# Lattice parameter a of AlGa3As2P2 (Cm) as a function of pressure

We look for the pressure at which AlGa3As2P2 (Cm) has a lattice parameter a of 12.882 Å. A deviation of up to 0.008 Å is accepted. Each run is a PBEsol calculation with VASP. The list of possible settings is fixed: 0, 1, 2 and 3 GPa. Runs at other settings are not possible.

We start at 1 GPa. The result is 12.977 Å. So far the result is too high. From physics, pressure usually shortens the lattice parameters. The next setting is chosen on the side this points to. 3 GPa gives 12.877 Å.

That is within the tolerance of the target. The search ends here. An interpolation between runs places the exact value of 12.882 Å at about 2.90 GPa.